Calculations with r2SCAN, done in VASP 6.6.1, are used to find the pressure at which the lattice parameter b of YGaIn2N4 (Pm) comes to 3.481 Å, within a tolerance of 0.004 Å. For reference, the available settings are 0, 1.5, 3 and 6 GPa, and no others.

At 3 GPa, the first calculation yields 3.494 Å.

The value so far is too high. Since pressure usually shortens the lattice parameters, the next run moves to 6 GPa, which gives 3.473 Å. Between 3 GPa and 6 GPa, two adjacent settings, the result passes the target of 3.481 Å without landing within the tolerance. The nearer one is 6 GPa, which gives 3.473 Å. A linear estimate places the target at about 4.9 GPa.